For Si (diamond), which thickness of a hydrogen-capped film with (111) faces gives a band gap of 0.88 eV, within 0.03 eV? We answer this with calculations in FLEUR, using PBE. All structures had first been relaxed with PBEsol, and the calculations were then done on them. Runs are possible at 6.3, 9.4, 12.6 and 15.7 Å and at no other settings.

At 6.3 Å, the starting point, the result is 1.42 eV.
With the first setting already at the limit of the range and its result too high, every remaining candidate lies on one side. Next in line is 9.4 Å, with a result of 1.12 eV.
The last step went the right way but not far enough, so the next run is at 12.6 Å, further on. It gives 0.98 eV.
That was a move in the right direction, though not a large enough one. Going further, to 15.7 Å, gives 0.89 eV.
This is within the tolerance of the target, and the search is complete.